At which biaxial strain in the (100) plane does the mean nearest-neighbour distance of AlGaIn2S6 (P1) reach 2.2894 Å, within 0.0006 Å? Calculations with PBEsol in GPAW 26.7.0 answer this. The calculations are limited to -1.5, 0, +1.5 and +3 %.

The first run, at 0 %, gives 2.2858 Å. Because stretching a crystal usually moves its atoms apart, a result that is too low points to +3 %. That run gives 2.2933 Å. A straight line through the last two runs reaches the target near +1.4 %. The nearest available setting, +1.5 %, gives 2.2896 Å. The result is within tolerance, which ends the search after three runs.